# Finding the biaxial strain in the (001) plane at which TiSb2 (I4/mcm) reaches the wanted c-axis product of resistivity and mean free path

At what biaxial strain in the (001) plane does TiSb2 (I4/mcm) reach a c-axis product of resistivity and mean free path of 49.26 ×10⁻¹⁶ Ω m², to within 0.10 ×10⁻¹⁶ Ω m²? I run PBEsol calculations in VASP 6.6.1 to answer that. The available runs cover 0, +0.5, +1 and +1.5 %, with nothing in between.

Starting at 0 %, I get a value of 49.97 ×10⁻¹⁶ Ω m². The first run was made at an extreme of the available settings, and the value obtained was too high. Only the settings on one side therefore remain, and +1 % is taken next. It gives 47.18 ×10⁻¹⁶ Ω m².

Since the runs at 0 % and +1 % bracket the target, I run +0.5 % in between and get 49.23 ×10⁻¹⁶ Ω m². That is within the tolerance, and the search stops here. Interpolating between the runs, exactly 49.26 ×10⁻¹⁶ Ω m² would come at about +0.480 %.

Here are all of those runs in one table, in the order I made them.

```
strain (%)  c-axis product of resistivity and mean free path (×10⁻¹⁶ Ω m²)
0                                                                    49.97
1                                                                    47.18
0.5                                                                  49.23
```